Which of 9 crystals of space group Pm-3n reaches a formation energy of -0.143 eV/atom, within 0.030 eV/atom? Each candidate is calculated in turn with LDA in GPAW.

The following table gives, for each candidate, the mean nearest-neighbour distance obtained in earlier calculations.

| candidate | mean nearest-neighbour distance (Å) |
|---|---|
| Nb3Cd | 2.67 |
| Mo3Ge | 2.51 |
| Nb3Hg | 2.67 |
| MgO | 1.95 |
| AgMo3 | 2.54 |
| PtMo3 | 2.53 |
| V3Ir | 2.42 |
| Nb3Pb | 2.71 |
| Nb3Pt | 2.62 |

Among crystals of space group Pm-3n, a larger mean nearest-neighbour distance has mostly come with a higher formation energy in earlier results, which guides the selection.

The first candidate is AgMo3, with a formation energy of 0.329 eV/atom. Since the result lies above the target, the next candidate should have a smaller mean nearest-neighbour distance. The choice is V3Ir (2.42 Å), giving -0.491 eV/atom. A linear estimate from the last two results places the target near a mean nearest-neighbour distance of 2.47 Å. The closest remaining candidate is Mo3Ge (2.51 Å), which gives -0.222 eV/atom. A straight line through the last two results puts the target at a mean nearest-neighbour distance of about 2.54 Å. Of the crystals left, PtMo3 comes nearest, at 2.53 Å, and gives -0.142 eV/atom. With this value inside the tolerance, the search is complete after four runs.